Using Quantum ESPRESSO 7.5 with AM05, we looked for the biaxial strain in the (111) plane at which Al (fcc) attains a Fermi velocity of 14.893 ×10⁵ m/s, accepting results within 0.005 ×10⁵ m/s. Runs are available at -0.8, 0, +0.8 and +1.6 % and at no other settings.

A first run at 0 % returns 14.881 ×10⁵ m/s. That falls short of the target. To find out which way the setting should move, we ran a second calculation at +1.6 %, which gives 14.749 ×10⁵ m/s. This was a step in the wrong direction. Going to the other side instead, at −0.8 %, gives 14.904 ×10⁵ m/s. No available setting meets the tolerance. The target of 14.893 ×10⁵ m/s lies between the results for the neighbouring settings −0.8 % and 0 %, but neither is close enough. The nearer of the two is −0.8 %, at 14.904 ×10⁵ m/s, and a straight line between the two results reaches the target at about −0.42 %.

We list the complete sequence of runs below, from first to last.

| strain (%) | mean Fermi velocity (×10⁵ m/s) |
|---|---|
| 0 | 14.881 |
| 1.6 | 14.749 |
| −0.8 | 14.904 |